At which biaxial strain in the (100) plane does the volume per atom of BaPI (Cc) reach 34.09 Å³, within 0.06 Å³? We answer this with PBEsol calculations in GPAW. Runs can be performed at -2.4, -1.2, 0, +1.2 and +2.4 %, but not at any intermediate setting.

Starting at 0 %, we obtain 34.73 Å³. So far the value is too high. We know that stretching a crystal usually gives it more volume, so the search continues with -1.2 % and obtains 34.41 Å³. By a linear estimate the target lies near -2.4 %. The nearest setting we can use is -2.4 %, which gives 34.07 Å³. That result meets the target of 34.09 Å³ within the tolerance, and we stop after three runs.